# Selecting by minimum direct gap from a set of crystals that contain silicon

Among 12 crystals that contain silicon, one with a minimum direct gap of 0.50 eV, within 0.10 eV, is to be found. Candidates are calculated one by one with PBE in CP2K 2026.2. Before these calculations, the structures were relaxed with a different method, PBEsol.

The mean atomic mass is already known for every candidate, as listed below.

<table>
<tr><th>candidate</th><th>structure</th><th>mean atomic mass (u)</th></tr>
<tr><td>SiCO4</td><td>P6_3</td><td>17</td></tr>
<tr><td>SiGeO4</td><td>F-43m</td><td>27</td></tr>
<tr><td>Zr3Si3N8</td><td>R3</td><td>34</td></tr>
<tr><td>TiSiO4</td><td>P6_3mc</td><td>23</td></tr>
<tr><td>Zr3Si3N8</td><td>C2</td><td>34</td></tr>
<tr><td>SiGeO4</td><td>P321</td><td>27</td></tr>
<tr><td>Mg2SiGeO6</td><td>R3</td><td>25</td></tr>
<tr><td>LaTaSi2O8</td><td>I-4m2</td><td>42</td></tr>
<tr><td>MgSiO3</td><td>C2/c</td><td>20</td></tr>
<tr><td>HfSi4GeN8</td><td>I-4</td><td>34</td></tr>
<tr><td>SiGeSnPbO8</td><td>Imm2</td><td>46</td></tr>
<tr><td>Si2GeN4</td><td>Pm</td><td>26</td></tr>
</table>

Among crystals that contain silicon, a higher mean atomic mass mostly goes with a smaller minimum direct gap, according to earlier results. This helps us choose the next candidate. For the first candidate, Mg2SiGeO6, we obtain a minimum direct gap of 4.77 eV. The result is above the target. The next candidate should have a higher mean atomic mass, so we take SiGeSnPbO8 (46 u) and obtain 0.44 eV. That matches the target of 0.50 eV, and the search is complete.